Among 15 films that contain arsenic, one with an ionisation energy of 4.99 eV within 0.04 eV is sought. PBE calculations in VASP, one candidate at a time. Below are the band gaps of all candidates, as calculated earlier.

| candidate | crystal structure | film | band gap (eV) |
|---|---|---|---|
| Cd2As2O7(110) | C2/m | 16.7 Å | 1.8 |
| Al2Ga2AsP3(010) | Cm | 5.9 Å | 1.1 |
| GaInAsN(11-20) | P3m1 | 5.6 Å | 0.2 |
| AlGa4As5(11-20) | R3m | 6.1 Å | 0.3 |
| Ga3InAs4(010) | Cm | 6.2 Å | 0.9 |
| In4SbAsP2(11-20) | – | 9 Å, As at the surface | 0.8 |
| Ga2In3As2P3(010) | Cm | 8.3 Å | 1.2 |
| Al2GaAsN2(100) | P2_1 | 10.3 Å | 1.5 |
| Ga3AsP2(11-20) | P3m1 | 7.9 Å | 1.2 |
| In5Sb2As2P(11-20) | R3m | 8.9 Å | 0.8 |
| GaIn4As5(100) | Imm2 | 8.6 Å | 0.8 |
| RuOsAs4(110) | P2/m | 5.3 Å | 0.2 |
| Ga5As2P3(11-20) | R3m | 5.9 Å | 0.4 |
| B2AsN(010) | Cm | 7.0 Å | 0.5 |
| Al5As4P(100) | Imm2 | 4.0 Å | 2.0 |

Previous results for films that contain arsenic mostly pair a larger band gap with a higher ionisation energy, and candidates are chosen accordingly. Ga3AsP2(11-20) first. Its ionisation energy comes out as 5.22 eV. Above the target, so a smaller band gap is tried next. Al2Ga2AsP3(010), at 1.1 eV, gives 5.62 eV. Against the rule of thumb, the result for Al2Ga2AsP3(010) moved away from the target. Band gap alone does not decide it. Search continues. To lower the result, the search moves to a smaller band gap with B2AsN(010) (0.5 eV), which gives 4.87 eV. Since the result falls short, the next pick has a larger band gap: In4SbAsP2(11-20) at 0.8 eV, yielding 4.98 eV. This crystal is the one looked for, and the search ends here.